ZrHfTaN3 (P3m1): finding the pressure that gives the wanted lattice parameter c

The question here is which pressure brings the lattice parameter c of ZrHfTaN3 (P3m1) to 15.15 Å, within 0.02 Å. I ran PET-MAD-S 1.6 in UPET 0.3.1 to find it. The available runs cover 0, 5, 10 and 20 GPa and nothing in between.

Starting at 0 GPa, I obtain 15.52 Å. At this point the value was too high, and it is known that pressure usually shortens the lattice parameters. Following that, I tried 5 GPa, which gave 15.41 Å. By a linear estimate from the last two runs, the target lies near 16.8 GPa. I run the closest available setting, 20 GPa, and get 15.15 Å. That is within the tolerance, so I ended the search here after three runs.